The task: among 10 crystals of space group P4/mmm, find one with a minimum direct gap of 2.02 eV, within 0.06 eV. Each candidate takes an LDA calculation in GPAW, run one after another. All structures had first been relaxed with a separate method, PBEsol. Here are the candidates with their known mean atomic mass:

```
candidate   mean atomic mass (u)
Ba2NbAlO6                   49.1
BaTi2SnO6                   44.8
BaSn2PbO6                   67.8
KYTi2O6                     32.0
Sr2TaAlO6                   47.9
BaSr2Ti3O9                  40.0
Ba2ZrPbO6                   66.9
BaHfAl2O6                   46.6
Ba2HfTiO6                   59.7
Mg3ZnO4                     25.3
```

In earlier results for crystals of space group P4/mmm, the minimum direct gap mostly falls as the mean atomic mass rises, so a higher mean atomic mass points to a smaller minimum direct gap. This guides our choice. Starting with Mg3ZnO4, we get a minimum direct gap of 3.53 eV. The result is above the target, so we move to a higher mean atomic mass. The crystal Ba2NbAlO6, at 49.1 u, gives 0.73 eV. A linear estimate from the last two results points to a mean atomic mass near 38.1 u. The closest remaining candidate is BaSr2Ti3O9, at 40.0 u, which gives 2.05 eV. This crystal meets the target within the tolerance, and the search ends after three runs.